**Going through films with (110) faces to hit a chosen ionisation energy**

Here we have 13 films with (110) faces, and we want the one whose ionisation energy is 4.229 eV, within 0.100 eV. We'll compute ionisation energy candidate by candidate with PBEsol in VASP. Here is the mean nearest-neighbour distance of each candidate, from earlier calculations:

| candidate | crystal structure | film | mean nearest-neighbour distance (Å) |
|---|---|---|---|
| SiO2(110) | rutile | 8.9 Å | 1.74 |
| TiCoBi(110) | half-Heusler | 8.4 Å | 2.40 |
| ZnCdTeS(110) | – | 9 Å, S at the surface | 2.45 |
| CsTl2I3(110) | – | 10 Å, Tl at the surface | 3.63 |
| HgS(110) | zinc blende | 16.6 Å | 2.50 |
| ZnCdTe2(110) | I-42d | 8.9 Å | 2.64 |
| PbTe(110) | rock salt | 13.7 Å | 3.07 |
| Mg2As2O7(110) | C2/m | 15.3 Å | 1.76 |
| BiVO4(110) | I4_1/amd | 7.7 Å | 1.82 |
| AlN(110) | – | 11 Å, Al at the surface | 1.86 |
| ScNiSb(110) | half-Heusler | 12.8 Å | 2.55 |
| MgSiAs2(110) | I-42d | 10.5 Å | 2.39 |
| MgSnAs2(110) | I-42d | 10.8 Å | 2.59 |

Looking at earlier results for films with (110) faces, we see that a larger mean nearest-neighbour distance usually comes with a lower ionisation energy. That tells us where to look.

The first candidate is ScNiSb(110), which gives 3.912 eV.

This is too low. A crystal with a smaller mean nearest-neighbour distance is next. This is TiCoBi(110), with a mean nearest-neighbour distance of 2.40 Å. It gives 4.264 eV.

That's within the tolerance of the target, so we have found our crystal.